The goal is a volume per atom of 12.32 Å³ for PbTiO3 (cubic perovskite), give or take 0.02 Å³. The question is what pressure gets there. We use PBE calculations in Quantum ESPRESSO 7.5 to find out. Runs were possible at a fixed set of settings only. These were 0, 2.5, 5 and 7.5 GPa.

The first run is at 0 GPa. It gives 12.49 Å³. The search tries 2.5 GPa next and gets 12.31 Å³. The reason for this choice is simple. The value was too high, and pressure lowers the volume per atom. The target is reached, and the search ends after two runs.